### Identifying a crystal with a specified minimum optical phonon frequency among crystals that contain mercury

The aim was to find which of 13 crystals that contain mercury has a minimum optical phonon frequency of 14.64 cm⁻¹, within 1.00 cm⁻¹. Candidates were calculated one after another using PBE+D3 in SIESTA.

Previous calculations give the mean nearest-neighbour distance of all candidates. They are summarised in the table that follows.

```
candidate   structure  mean nearest-neighbour distance (Å)
Cd2HgTe3         P3m1                               2.8458
Mg2CdHg2S5      I-4m2                               2.5029
CdHgS2          P-4m2                               2.5305
MgZnHgTe3        P3m1                               2.7446
ZnHg2Te3         Imm2                               2.7270
MgHgI4          P-4m2                               2.8192
HgCdSe2          P3m1                               2.6416
MgHgS2            R3m                               2.4831
HgCdTe2         P-4m2                               2.8150
MgHgS2          P-4m2                               2.4814
Ba2ZnHgO4      P4/mmm                               2.1869
MgZn2HgTe4      P-4m2                               2.6877
HgTe           P3_221                               2.7977
```

Earlier results for crystals that contain mercury show that those with a larger mean nearest-neighbour distance mostly have a lower minimum optical phonon frequency. This trend guides the choice of candidates. For the first candidate, MgHgS2 (R3m), the minimum optical phonon frequency came out as 49.49 cm⁻¹. The last result exceeded the target. We therefore moved to a larger mean nearest-neighbour distance and calculated Cd2HgTe3 (2.8458 Å), obtaining 14.71 cm⁻¹. It is therefore the crystal that was looked for. The search required two runs.